This search looks for a crystal with a change in volume per atom of 1.11 %, within 0.10 %, among 15 point defects in crystals that contain sulfur. Each candidate is calculated separately with PBE+D3(BJ) as implemented in GPAW. Values of distance to the site's neighbours for the candidates, as obtained in earlier calculations, are collected below.

| candidate | crystal structure | defect | mean distance to neighbours (Å) |
|---|---|---|---|
| AlAsSe2S2 | P-4 | Ge-doped, cell of 24 atoms | 2.3206 |
| Mo2SeS3 | P3m1 | As-doped, cell of 24 atoms | 2.5293 |
| NbWSeS3 | Pmm2 | 16.7% P | 2.4404 |
| Mo2Se3S | P3m1 | Cl-doped, cell of 24 atoms | 2.5051 |
| Ga4SeS3 | Cm | Zn-doped, cell of 32 atoms | 2.4087 |
| Ga3InSe2S2 | P3m1 | Sn-doped, cell of 32 atoms | 2.6182 |
| SbSBr | Pnma | Se-doped, cell of 24 atoms | 2.7226 |
| Sn2TeSeS2 | P3m1 | 25% Ga, +1% biaxial strain in the (0001) plane | 2.9192 |
| Ti2Se3S | P3m1 | W-doped, cell of 24 atoms | 2.5338 |
| Hf2TeSe2S | P3m1 | 11.1% Cl | 2.7053 |
| NbTeS | P-6m2 | Bi-doped, cell of 24 atoms | 2.9173 |
| Mo2TeSeS2 | P3m1 | Nb-doped, −3% biaxial strain in the (0001) plane, cell of 24 atoms | 2.3998 |
| TaNbSe3S | P3m1 | Bi-doped, cell of 36 atoms | 3.0369 |
| NbWTeS3 | P3m1 | Se-doped, cell of 24 atoms | 2.5715 |
| W2TeS3 | P3m1 | As-doped, cell of 24 atoms | 2.5501 |

Among point defects in crystals that contain sulfur, a larger distance to the site's neighbours has in earlier results mostly gone with a larger change in volume per atom, and the choice is made accordingly.

The first candidate is W-doped Ti2Se3S, with a calculated change in volume per atom of -1.21 %. With the value too low, the next choice is Bi-doped NbTeS, whose distance to the site's neighbours of 2.9173 Å is larger. The calculation gives 4.47 %. From the last two results, a linear estimate locates the target at a distance to the site's neighbours of about 2.6904 Å. Hf2TeSe2S with 11.1% Cl, at 2.7053 Å, is the closest candidate left and gives 0.21 %. A linear estimate from the last two results puts the target near a distance to the site's neighbours of 2.7501 Å. The nearest remaining candidate is Se-doped SbSBr (2.7226 Å), which yields 1.10 %. This meets the target: Se-doped SbSBr gives 1.10 %, after four runs.